# A crystal with a chosen maximum zone-centre phonon frequency without LO shift among crystals of space group Pm

The goal here is to find, among 9 crystals of space group Pm, one with a maximum zone-centre phonon frequency without LO shift of 411.4 cm⁻¹, within 20.0 cm⁻¹. Candidates were calculated one after another with MACE-MPA-0 in MACE.

For reference, here is the volume per atom of every candidate, taken from previous calculations.

| candidate | volume per atom (Å³) |
|---|---|
| CoNiPd2Si2Sn2 | 16.047 |
| Zr4Ti3TaSi8 | 16.307 |
| TiTa2CN2 | 11.367 |
| NiCu2Sn | 13.837 |
| CoNi2IrSi4 | 12.665 |
| Ag2PdSn | 18.362 |
| Ni8Si7Ge | 12.275 |
| Ni3Pd2PtSi3 | 13.110 |
| HfSi2Ge3N8 | 12.616 |

Among crystals of space group Pm, a larger volume per atom has mostly gone with a lower maximum zone-centre phonon frequency without LO shift in earlier results, and the search uses this.

A first calculation for NiCu2Sn yields a maximum zone-centre phonon frequency without LO shift of 208.6 cm⁻¹. Too low, so we looked for a smaller volume per atom. The choice is TiTa2CN2, whose volume per atom is 11.367 Å³, and the result is 601.0 cm⁻¹. Drawing a straight line through the two most recent results gives a volume per atom of roughly 12.560 Å³. Among those left, HfSi2Ge3N8 (12.616 Å³) is nearest, and its result is 860.3 cm⁻¹. The result for HfSi2Ge3N8 moved away from the target, against the rule of thumb, so the volume per atom is not all that matters. The search continues. Since the value is too high, the next candidate should have a larger volume per atom. That is Ni3Pd2PtSi3, at 13.110 Å³, and it yields 403.2 cm⁻¹. That settles it. This crystal is the one looked for, after four runs in total.